**Finding the share of Y replaced by La that gives Y3ScO6 (R3) the wanted mean nearest-neighbour distance**

We want the share of Y replaced by La at which Y3ScO6 (R3) has a mean nearest-neighbour distance of 2.158 Å, within 0.003 Å. The calculations for this are done with AM05 in SIESTA. Only the settings 0, 33.3, 66.7 and 100 % can be used for the runs, so we have to pick from this list.

At 100 %, the first calculation gives 2.212 Å. Here is what we know so far: the first run used the end of the range, and its value is too high. The remaining settings all lie on one side of it. Trying 66.7 % next, we get 2.177 Å. Following a straight line through the last two runs, the target should be at about 49 %. So we try 33.3 %, the nearest available setting, and get 2.169 Å. The last step went the right way but not far enough, so we go further, to 0 %. This gives 2.160 Å. This falls within the tolerance, so the search is finished.